The task is to find the biaxial strain in the (110) plane at which La2NiO4 (I4/mmm) has a mean nearest-neighbour distance of 2.125 Å, to within 0.003 Å. The answer is sought through PET-OMat-S calculations in UPET 0.3.1. Calculations are available at the following settings only: -2.4, -1.2, 0, +1.2 and +2.4 %.

The initial run is made at 0 % and gives 2.140 Å.

It is known that stretching a crystal usually moves its atoms apart. With the current value too high, the appropriate next setting is therefore -1.2 %, giving 2.126 Å.

The result meets the target within the tolerance, and the search stops here, after two runs.